We seek, among 12 crystals with the Heusler structure, one whose minimum optical phonon frequency is 82.71 cm⁻¹ within 3.00 cm⁻¹, calculating the minimum optical phonon frequency of one candidate at a time with PET-OMat-S in UPET. Values of volume per atom from earlier calculations are as follows.

| candidate | volume per atom (Å³) |
|---|---|
| MnGaPt2 | 15.03 |
| Au2PdSn | 18.68 |
| LiGa2Ru | 13.97 |
| Ta2HgMo | 18.10 |
| Cu2AgGe | 14.63 |
| LaInCu2 | 20.26 |
| GaNi2Ru | 12.47 |
| Cd2AgRh | 17.97 |
| Ta2InMo | 18.22 |
| Ac2ZnHg | 31.72 |
| FeNi2Sb | 13.51 |
| Cu2AgSn | 16.12 |

Trend for crystals with the Heusler structure from earlier results: larger volume per atom, mostly lower minimum optical phonon frequency. The candidates are chosen accordingly.

Run 1, Ta2HgMo: 102.50 cm⁻¹.

Too high. Next candidate, larger in volume per atom: LaInCu2 (20.26 Å³), with 74.14 cm⁻¹.

The last two results, joined by a straight line, place the target near a volume per atom of 19.61 Å³. Au2PdSn, with 18.68 Å³, comes nearest and gives 82.23 cm⁻¹.

The result matches the target 82.71 cm⁻¹, so this is the crystal looked for. The search stops after three runs.